This search goes through 10 crystals of space group P3m1 that contain tin, calculating one Fermi velocity at a time with PBEsol in GPAW, until one comes within 0.30 ×10⁵ m/s of 6.96 ×10⁵ m/s. We start from the mean nearest-neighbour distance of each candidate, which earlier calculations have already provided:

\begin{tabular}{lr}
\hline
candidate & mean nearest-neighbour distance (Å) \\
\hline
CuAuPdSn & 2.5389 \\
InNiAuSn & 2.6143 \\
V2GeSn & 2.5246 \\
AuPdSnSb & 2.7520 \\
CoCuAuSn & 2.4970 \\
CdSnP2 & 2.5007 \\
Cu2AgSn & 2.5857 \\
SiGeSn2 & 2.5637 \\
VSnPbC & 2.2121 \\
InSn & 3.2619 \\
\hline
\end{tabular}

For crystals of space group P3m1 that contain tin, a larger mean nearest-neighbour distance has mostly gone together with a higher Fermi velocity in earlier results, and this helps us decide which candidate to try. A first calculation for InSn gives 9.76 ×10⁵ m/s. That is too high. Moving to a smaller mean nearest-neighbour distance, we take AuPdSnSb, whose mean nearest-neighbour distance is 2.7520 Å. Its result is 8.65 ×10⁵ m/s. Too high. The next choice is InNiAuSn, with a smaller mean nearest-neighbour distance of 2.6143 Å, and it yields 7.54 ×10⁵ m/s. The linear estimate from the last two results is a mean nearest-neighbour distance of about 2.5423 Å. The closest remaining candidate is CuAuPdSn, with 2.5389 Å, and it yields 7.12 ×10⁵ m/s. Since this is close enough to 6.96 ×10⁵ m/s, we have found the crystal and stop here after four runs.